For Ga5In3As8 (Cm), the question is at which share of In replaced by Al the lattice parameter c reaches 14.021 Å, within 0.020 Å. Calculations with r2SCAN in VASP answer it one run at a time. The calculations can only be carried out at a fixed set of settings, namely 0, 33.3, 66.7 and 100 %.

We begin at 100 %, which gives 13.883 Å. The first run already used a setting at one end of the available range, and its result came out too low. That leaves only settings on one side to try, so the next run uses 66.7 %. It gives 14.025 Å. That result lies within the tolerance, and the search ends here, after two runs.